Picking from crystals that contain arsenic by volume per atom

Among 13 crystals that contain arsenic I want to find one with a volume per atom of 32.101 Å³, within 0.700 Å³. The volume per atom is computed with PBE in VASP 6.6.1 for one candidate after another. Each candidate comes with a known mean atomic mass, given in this table.

```
candidate    structure  mean atomic mass (u)
In3As2N           P3m1                 84.72
MgMn6Ga3As3      P-6m2                 60.61
Ca6SbAsN2        Fm-3m                 46.52
CoNiAs2           Pnnm                 66.87
In3SbAs2         I-4m2                102.68
Al3Sb3As5P        P3m1                 70.98
Nd2Ni12As7         P-6                 72.25
Ga4InSb3As2        R3m                 90.88
Ga5As2P3         I-4m2                 59.14
AsF3             Fm-3m                 32.98
Ga2InAs3         I-4m2                 79.84
Ga3In3Sb5As         Cm                103.11
AlGaIn2AsP3         Cm                 61.77
```

For crystals that contain arsenic, I know from earlier results that the volume per atom mostly rises with the mean atomic mass. Where I need a larger volume per atom, I pick a candidate whose mean atomic mass is higher. Starting with Ga5As2P3, I get 21.951 Å³. That is too low, so I turn to a crystal with a higher mean atomic mass: Ga4InSb3As2, at 90.88 u. It gives 28.786 Å³. The value falls short, so I look for a higher mean atomic mass and pick In3SbAs2, at 102.68 u. Its result is 31.855 Å³. The result lies within the tolerance of the target, which makes this the crystal I wanted.